Which of these 10 crystals of space group P3m1 has a band gap of 1.3 eV, within 0.1 eV? We find out by calculating band gap for one candidate after another with HSE06@PBE in GPAW. For the structures, we started from ones relaxed with PBE. For guidance, this is the known mean atomic mass of each candidate:

| candidate | mean atomic mass (u) |
|---|---|
| Si3SnC4 | 31.4 |
| Zn6SeS5 | 52.6 |
| Al2BN3 | 17.8 |
| Cd5PbTe5Se | 123.9 |
| MgZnS2 | 38.5 |
| La5AlO9 | 57.7 |
| Na3Li3P2 | 19.0 |
| MgBe3O4 | 14.4 |
| GaAlSb2 | 85.1 |
| MgZn2Hg3S6 | 79.1 |

So to pick the next candidate, we lean on what earlier results show for crystals of space group P3m1: those with a higher mean atomic mass mostly have a smaller band gap.

1. First up is MgZnS2: 3.5 eV.
2. The value being too high, the search turns to GaAlSb2, which has a higher mean atomic mass (85.1 u). Its calculated value is 0.8 eV.
3. The linear estimate from the last two results says mean atomic mass should be about 76.5 u. We take MgZn2Hg3S6, with 79.1 u, the closest left, and get 1.2 eV.

So the search stops here: this crystal is the one, found after three runs.